# How to pick, from crystals of four elements, a crystal with a given band gap

This search asks which of 12 crystals of four elements reaches a band gap of 3.80 eV, with a tolerance of 0.10 eV. The calculations use HSE06@PBE in GPAW and treat the candidates one by one. The geometry of each crystal was taken from a previous relaxation, which used PBEsol as its method.

To guide the search, we use the mean atomic mass, which is already known for every candidate and is listed in the following table.

\begin{tabular}{lrr}
\hline
candidate & structure & mean atomic mass (u) \\
\hline
HfSi2SnO8 & I-4 & 40.1 \\
Na2LiRh3O6 & C2/m & 38.1 \\
LaYAl2O6 & P-3m1 & 37.8 \\
Zn7HgTe2Se6 & Amm2 & 86.7 \\
YNbGe2O8 & I-4 & 37.9 \\
Cd4SiSnO8 & I-4 & 51.7 \\
Sr2HfSnO6 & P4/mmm & 56.8 \\
MgBeCd2Se4 & Pmm2 & 71.8 \\
Ga2Ag2SeS3 & C2 & 66.3 \\
CsLaMoO5 & P4/nmm & 56.0 \\
Tl3AsSeS2 & Cm & 118.7 \\
KLi4NbO5 & P-1 & 21.8 \\
\hline
\end{tabular}

For crystals of four elements, earlier results suggest that a higher mean atomic mass usually goes together with a smaller band gap. This gives us a useful hint about which candidate to try next.

To get started, we calculate Cd4SiSnO8 and obtain 2.47 eV. The result is too low. Following our rule, we turn to KLi4NbO5, which has a lower mean atomic mass of 21.8 u, and obtain 6.05 eV. A linear estimate from the last two results gives a mean atomic mass of about 40.6 u. The closest remaining candidate is HfSi2SnO8, at 40.1 u. The result is 4.86 eV. At this point the search has come to an end without a match. Judging from the results so far and the rule that guided the search, the crystal we are looking for should have a mean atomic mass between 40.1 u and 51.7 u. However, none of the candidates we have not yet tried falls in that range, so there is nothing left to test. The closest result we obtained was that of HfSi2SnO8, at 4.86 eV, after three runs in total.